### Screening of crystals that contain niobium for a target density

Sought: a crystal, out of 11 crystals that contain niobium, whose density is within 0.20 g/cm³ of 4.66 g/cm³. Method: PBE. Program: VASP 6.6.1. One candidate per run. Each candidate is listed with its mean atomic mass, which is already known.

```
candidate      structure  mean atomic mass (u)
NbCr                R-3m                    72
Sr3Zr2NbO9        P4/mmm                    45
Ta4Nb4As3P5           Pm                    92
HfTi2NbO8          P-4m2                    41
Ti2Nb4C3           P-3m1                    56
Sr3Nb2SnO9        P4/mmm                    47
Nb3WO8              Pmmm                    49
Hf3Nb3CN5           P3m1                    75
SrNbAsO6            P312                    39
NbC          zinc blende                    52
NbSiO4              R-3m                    31
```

Among crystals that contain niobium, a higher mean atomic mass mostly goes with a higher density, according to earlier results. The choice of the next candidate follows this trend.

Run 1: NbC, density 6.16 g/cm³. This is too high, so a crystal with a lower mean atomic mass is next: SrNbAsO6, with a mean atomic mass of 39 u. It gives 4.64 g/cm³. With a deviation from 4.66 g/cm³ inside the tolerance, this crystal is the one sought.